## Search over pressure for a target Drude plasma energy of NbSiAs (P4/nmm)

At which pressure does the Drude plasma energy of NbSiAs (P4/nmm) come to 2.18 eV, to within 0.01 eV? Calculations with r2SCAN in the unnamed plane-wave code are used to find out. Settings other than 0, 2, 4 and 6 GPa cannot be run.

The first run, at 0 GPa, gives 2.14 eV.

Starting from an end setting gave a result that is too low. The search therefore proceeds in the one direction left open, to 2 GPa, where the result is 2.18 eV.

This meets the target of 2.18 eV within the tolerance, and the search stops here.